Our task is to find a crystal. It should have a density of 2.914 g/cm³, within 0.200 g/cm³. The candidates are 15 crystals that contain oxygen, and we calculate them one by one with PET-OMat-S in UPET 0.3.1. Before starting, look at the mean atomic mass. The table gives it for all candidates.

```
candidate,structure,mean atomic mass (u)
Ta3MoO6,R3,73
Al4NiPdO8,F-43m,29
TiTaV2O8,P2/m,38
TiCr3O6,R3,30
ZrSnO4,Pc,46
BaTiO3,Amm2,47
SrTiO3,cubic perovskite,37
Ca2TaBiO6,I4/m,57
TiMnPb2O6,P4/mmm,61
Li5PO,F-43m,12
AlRuBi2O6,Fm-3m,64
TiTa3O8,P2/m,60
LaTaO4,P-4m2,64
Li16Sb2N8O,R-3,18
Sr3CdFe2O6,C2/m,49
```

Earlier work on crystals that contain oxygen gives us a hint. If the mean atomic mass is higher, the density is mostly higher as well. We follow this hint when choosing. Our first choice is Ca2TaBiO6. For it we obtain 6.511 g/cm³. The result is above what we want. We turn to TiCr3O6, which has a lower mean atomic mass of 30 u. Its calculation gives 4.729 g/cm³. The value lies above the target. The next candidate should have a lower mean atomic mass. Li16Sb2N8O has 18 u, and it gives 3.001 g/cm³. This is the crystal we were looking for. The search stops here.